Target: mean nearest-neighbour distance of 2.1890 Å ± 0.0200 Å among 13 crystals that contain nitrogen. Candidates are calculated one by one with r2SCAN in VASP.

Candidates with their known mean atomic mass:

| candidate | structure | mean atomic mass (u) |
|---|---|---|
| Zr4AlInN2 | P-6m2 | 66.8 |
| Ru2Mo2CN3 | P3m1 | 56.0 |
| Al3Ga2InN6 | P31m | 34.9 |
| YScN2 | P4/mmm | 40.5 |
| TiWN2 | P-6 | 64.9 |
| Hf3VN4 | R-3m | 80.3 |
| Cr5W2N7 | P-6m2 | 51.8 |
| Pb4Bi2PN | Amm2 | 161.5 |
| Zr2MoN3 | P-3m1 | 53.4 |
| Al3GaIn2N6 | P31m | 38.7 |
| TaNb4N5 | P-6m2 | 62.3 |
| Hf3Nb2SiN6 | P-3m1 | 69.5 |
| Ta3Nb2VN6 | P3 | 72.0 |

Earlier results for crystals that contain nitrogen show that those with a higher mean atomic mass mostly have a larger mean nearest-neighbour distance. This guides the choice of the next candidate.

Starting with Ru2Mo2CN3: 2.0441 Å. Below target. Next is Ta3Nb2VN6, with a higher mean atomic mass of 72.0 u: 2.0696 Å. Drawing a straight line through the last two results gives about 146.9 u for the mean atomic mass. Of those left, Pb4Bi2PN (161.5 u) is nearest: 2.7918 Å. A straight line through the last two results puts the target at a mean atomic mass of about 86.8 u. Nearest remaining: Hf3VN4 (80.3 u), which gives 2.2030 Å. This crystal meets the target within the tolerance. The search stops here.